Among 12 crystals of two elements, we look for a volume per atom of 34.23 Å³, within 1.00 Å³. Calculations with PBE in VASP 6.6.1 test the candidates one after another.

Known beforehand is the mean atomic mass of each candidate:

```
candidate        mean atomic mass (u)
Mg5O (P6_3/mmc)                 22.92
BeMo (P6_3mc)                   52.48
SiGe5 (P-3m1)                   65.21
Mg2O (R-3m)                     21.54
CaBi2 (I4/mmm)                 152.68
AlRu (R-3m)                     64.03
Al3N (Cmmm)                     23.74
Sr3Rh (I4/mmm)                  91.44
Ti2Cl (P-3m1)                   43.73
Sn3C5 (Im-3m)                   52.02
TiH4 (P6/mmm)                   10.38
Na2I (I4/mmm)                   57.63
```

For crystals of two elements, earlier results help. When the mean atomic mass is higher, the volume per atom is mostly larger as well. The choice follows this trend.

1. The search begins with CaBi2. It gives 36.65 Å³.
2. Too high. We move to a lower mean atomic mass and pick Sr3Rh (91.44 u). The result is 33.65 Å³.

Close enough. This is the crystal with a result near 34.23 Å³, and no more candidates are needed.